The question considered here is at which pressure the density of Ti (hcp) reaches 4.76 g/cm³, to within 0.01 g/cm³. It is answered by calculations with PBEsol in the unnamed plane-wave code. The available settings are restricted to 0, 1.5, 3 and 4.5 GPa, and no intermediate values can be computed.

The search begins at 4.5 GPa, where the value obtained is 4.92 g/cm³. At this stage the result is too high. It is known that pressure raises the density, and the search therefore moves to 1.5 GPa, where the value is 4.81 g/cm³. On a linear estimate from the preceding two runs, the target should be met near 0.1 GPa. The next run is at 0 GPa, the nearest setting available, and gives 4.75 g/cm³. This value lies within the tolerance, so no further runs are needed.